# MgSnN2 (P3m1): finding the share of Sn replaced by Si that gives the wanted density

The task: find the share of Sn replaced by Si at which MgSnN2 (P3m1) has a density of 4.4 g/cm³, within 0.1 g/cm³. We use PBE+D3 in SIESTA 5.4.2 for each run. The calculations can be done at 0, 33.3, 66.7 and 100 %. No other settings are available.

First run: at 66.7 %, we get 3.8 g/cm³. This is below the target. One point alone shows no direction, so we add a run at 100 %. It gives 3.0 g/cm³. Using a straight line through the last two runs, we expect the target near 42 %. The closest setting is 33.3 %, and it gives 4.4 g/cm³. Good, that is within the tolerance. No more runs are needed.